To find which of 12 crystals of three elements reaches a band gap of 2.21 eV (within 0.09 eV), I calculated candidates one after the other using PW91 in ABINIT 10.8.3. For the geometries, I used structures relaxed with PBE.

The table gives the mean atomic mass, known beforehand, for each candidate.

```
candidate  structure  mean atomic mass (u)
Na2NiF6        Fm-3m                    24
Ge2PbTe3       P-3m1                   123
ScIn3O6           R3                    49
SiCO4             C2                    17
Zr3GeO8         C2/m                    40
Cs6Br4O         R-3c                   103
Ga3In2As5        R3m                    81
SrAgBi      P6_3/mmc                   135
ScInN2           P-1                    47
AlIn3N4         Cmmm                    53
SnCO4             C2                    32
InAlSb2          R3m                    96
```

Earlier results for crystals of three elements show that those with a higher mean atomic mass mostly have a smaller band gap, so I used that to guide the choice. First up was Ge2PbTe3, with a result of 0.55 eV. To bring the value up, I chose AlIn3N4, with a lower mean atomic mass of 53 u, and it gave 0.30 eV. For AlIn3N4 the result went the opposite way from what the mean atomic mass suggested, so the mean atomic mass is not the only factor. Since the result was too low, I moved to a crystal with a lower mean atomic mass, SiCO4 (17 u), and got 4.68 eV. Drawing a straight line through the last two points suggests a mean atomic mass of roughly 37 u. The closest remaining candidate is Zr3GeO8, at 40 u, which gave 2.15 eV. Since this is within the tolerance, this crystal is the answer, found after four runs.